The task was to find which of 11 crystals of three elements had a maximum zone-centre phonon frequency without LO shift of 406.53 cm⁻¹, within 20.00 cm⁻¹. The maximum zone-centre phonon frequency without LO shift was calculated with LDA in SIESTA 5.4.2 for one candidate at a time.

The mean atomic mass of each candidate was already known and is listed in the following table.

<table>
<tr><th>candidate</th><th>structure</th><th>mean atomic mass (u)</th></tr>
<tr><td>Mg2BiBr</td><td>R3m</td><td>84.4</td></tr>
<tr><td>Zn3SeS2</td><td>P3m1</td><td>56.5</td></tr>
<tr><td>Al2PN</td><td>P3m1</td><td>24.7</td></tr>
<tr><td>GaAlAs2</td><td>R3m</td><td>61.6</td></tr>
<tr><td>Al2SeS</td><td>P-6m2</td><td>41.2</td></tr>
<tr><td>Sc4InN5</td><td>C2/m</td><td>36.5</td></tr>
<tr><td>InTlI2</td><td>P4/mmm</td><td>143.2</td></tr>
<tr><td>Hg2SeS</td><td>R3m</td><td>128.1</td></tr>
<tr><td>ScInN2</td><td>R-3m</td><td>46.9</td></tr>
<tr><td>Pd2NCl</td><td>P-4m2</td><td>65.6</td></tr>
<tr><td>Pb2NCl</td><td>P-4m2</td><td>116.0</td></tr>
</table>

Earlier results showed a trend for crystals of three elements: those with a higher mean atomic mass mostly had a lower maximum zone-centre phonon frequency without LO shift. This guided which candidate was tried. The first calculation was for Al2PN, and the result was 650.66 cm⁻¹. The value was too high. The next candidate therefore had a higher mean atomic mass: Pd2NCl, with 65.6 u, which gave 741.39 cm⁻¹. Contrary to the rule of thumb, the result for Pd2NCl was further from the target. So the mean atomic mass was not all that counted, and I carried on with the search. Since the result was above the target, I moved to a higher mean atomic mass and took Hg2SeS (128.1 u). This gave 272.00 cm⁻¹. A linear estimate based on the last two results gave a mean atomic mass of about 110.2 u. The closest remaining candidate, Pb2NCl at 116.0 u, gave 402.30 cm⁻¹. This was the crystal that was being looked for, so the search ended.